For AlBN2 (R3m), the aim is to locate the biaxial strain in the (0001) plane at which the mean nearest-neighbour distance equals 1.6554 Å within 0.0010 Å. The runs below were done with r2SCAN in VASP. Calculations for this entry are available only at -2, -1, 0, +1 and +2 %.

The search begins at 0 %, where the result is 1.6430 Å. So far the result is too low. It is known that stretching a crystal usually moves its atoms apart, so +1 % is the natural next step, and it gives 1.6488 Å. A linear estimate from the last two results puts the target near +2.1 %, so the next run is at +2 %, the closest setting available, and gives 1.6547 Å. With this the result falls inside the tolerance, so no further runs are needed.